**Solution: choosing the biaxial strain in the (100) plane that gives Si5Sn (C2/m) its wanted mean nearest-neighbour distance**

The task is to find the biaxial strain in the (100) plane at which Si5Sn (C2/m) has a mean nearest-neighbour distance of 2.3444 Å, within 0.0020 Å. The runs use LDA in VASP 6.6.1. At settings other than -3, -1.5, 0, +1.5 and +3 %, no runs are possible.

A first calculation at 0 % yields 2.3704 Å. Next step: −1.5 %, chosen because the value is too high and stretching a crystal usually moves its atoms apart. This run gives 2.3560 Å. By a linear estimate from the last two runs, the target lies near −2.7 %. The closest setting available, −3 %, gives 2.3444 Å. Since this lies within the tolerance of the target value, no further runs are needed.